# Search over strain along [100] under uniaxial stress for a target uniaxial stress in ZrTiPb2O6 (Pmm2)

This section determines the strain along [100] under uniaxial stress that gives ZrTiPb2O6 (Pmm2) a uniaxial stress of -0.993 GPa, within 0.200 GPa, from PBEsol calculations in Quantum ESPRESSO. The available settings are limited to -1.5, -0.75, +0.75 and +1.5 %.

The search begins at +1.5 %, which gives 2.370 GPa. The current value is too high. Since more stretching needs more tensile stress, the next run uses -0.75 % and gives -1.120 GPa. This satisfies the tolerance, and the search concludes.